Suppose a minimum direct gap of 0.530 eV is required, within 0.100 eV. Which of 15 crystals that contain germanium provides it? We calculate candidates one at a time, using the unnamed code with HSE03. Structural relaxation was not part of these runs: it had been done before with PBE. We start from the mean atomic mass, which is known for all candidates:

| candidate | structure | mean atomic mass (u) |
|---|---|---|
| Ti3GeO8 | C2/m | 28.7 |
| Mg2ZnGeO4 | R3m | 31.3 |
| GeSn3O8 | C2/m | 46.4 |
| Ge3PbO8 | Cmmm | 46.1 |
| SiGeSn2O8 | Cmm2 | 38.8 |
| Ge3TeS2 | P-3m1 | 68.3 |
| GeO2 | C2/m | 34.9 |
| CdCu2GeSe4 | I-42m | 78.5 |
| SiGeO4 | Cmmm | 27.5 |
| Hf3GeO8 | C2/m | 61.3 |
| Cs4TiGeCl12 | R-3m | 59.9 |
| Li2CdGeSe4 | I-42m | 64.4 |
| ZrGe3O8 | P2/m | 36.4 |
| SrCaGe2O6 | P4/mmm | 36.9 |
| SrGeO3 | R32 | 41.6 |

To guide the choice, we use a trend from earlier results for crystals that contain germanium: those with a higher mean atomic mass mostly have a smaller minimum direct gap.

1. To start, we take GeO2, which gives 3.100 eV.
2. To bring the result down, the search picks a crystal with a higher mean atomic mass: CdCu2GeSe4 (78.5 u). It gives 0.527 eV.

That result matches the target of 0.530 eV, and the search stops after two runs.